# Looking through elemental crystals for the right maximum atomic spin moment

The aim here is to find, among 8 elemental crystals, one with a maximum atomic spin moment of 0.86 μB to within 0.05 μB. Each candidate gets its own PBE calculation in the unnamed plane-wave code, one after the other.

The table below collects the density of states near the Fermi level of each candidate, taken from earlier calculations.

<table>
<tr><th>candidate</th><th>structure</th><th>DOS within 0.2 eV of the Fermi level (states/eV per atom)</th></tr>
<tr><td>Co</td><td>Fd-3m</td><td>1.12</td></tr>
<tr><td>Rh</td><td>Fd-3m</td><td>2.02</td></tr>
<tr><td>Co</td><td>bcc</td><td>1.46</td></tr>
<tr><td>Ni</td><td>bcc</td><td>1.66</td></tr>
<tr><td>Ir</td><td>bcc</td><td>1.72</td></tr>
<tr><td>Fe</td><td>bcc</td><td>0.96</td></tr>
<tr><td>Co</td><td>hcp</td><td>0.88</td></tr>
<tr><td>Ni</td><td>Fd-3m</td><td>2.08</td></tr>
</table>

Previous calculations on elemental crystals show a pattern: where the density of states near the Fermi level is higher, the maximum atomic spin moment is mostly smaller. This steers our choice.

We began with Ni (Fd-3m), whose maximum atomic spin moment comes out at 0.60 μB.

The result is below the target, so the next pick has a lower density of states near the Fermi level. That is Rh, with 2.02 states/eV per atom, and it gives 0.83 μB.

That matches the target of 0.86 μB, so this crystal is our answer and the search is done.